# Selecting one of the crystals of four elements by its minimum direct gap

The search looks among 8 crystals of four elements for one with a minimum direct gap of 2.81 eV, to within 0.09 eV. Candidates are calculated one after the other with PBEsol in VASP. The candidates and their formation energy, as found in earlier calculations, are as follows.

| candidate | structure | formation energy (eV/atom) |
|---|---|---|
| ZrGePb2O6 | Amm2 | −2.0341 |
| NaTi2BiO6 | C2/m | −2.4759 |
| KYZr2O6 | Amm2 | −3.2358 |
| La4LuYO9 | Cm | −3.5241 |
| SrCaTi2O6 | Cmcm | −3.2714 |
| Mg2Al3InO8 | Cm | −2.7146 |
| NbVMoO8 | Cm | −2.3357 |
| Al2Ag2SeS3 | C2 | −0.7114 |

In earlier results for crystals of four elements, formation energy and minimum direct gap have mostly moved in opposite directions, a higher formation energy going with a smaller minimum direct gap. This helps decide which candidate to try.

For the first candidate, Mg2Al3InO8, the result is 3.08 eV.

Since the value is too high, the search turns to a higher formation energy, choosing NaTi2BiO6 (−2.4759 eV/atom). It gives 2.81 eV.

This is the crystal the search was looking for, found after two runs.